Using PET-OMat-S in UPET, I look for the biaxial strain in the (001) plane at which the density of MgCuSb (half-Heusler) equals 5.657 g/cm³, within 0.010 g/cm³. I can only run the calculations at -1.5, 0, +1.5 and +3 %, so the answer must be picked from these settings.

I start at 0 % and get 5.749 g/cm³. The value so far is too high. Since stretching a crystal usually lowers its density, I know which side to search on, and I try +1.5 % next. It gives 5.656 g/cm³. This is within the tolerance of the target, so I stop here after two runs. Between the runs, an interpolation puts the exact value of 5.657 g/cm³ at about +1.48 %.